**Which thickness of a film with (100) faces gives WO3 (P4/ncc) the wanted minimum direct gap**

At which thickness of a film with (100) faces does WO3 (P4/ncc) have a minimum direct gap of 2.74 eV, within 0.10 eV? The calculations below, done with HSE06 in VASP 6.6.1, answer this. The geometries come from a prior relaxation with r2SCAN. The available settings for runs are 5.2, 7.9, 10.5 and 13.1 Å, and no others.

Starting at 7.9 Å gives 3.48 eV. Too high. One point does not tell which way to move, so the next run is at 13.1 Å and gives 2.33 eV. The target lies between the results at 7.9 Å and 13.1 Å, so the next run is at 10.5 Å, between them. It gives 2.77 eV. This meets the target of 2.74 eV within the tolerance, and the search stops after three runs.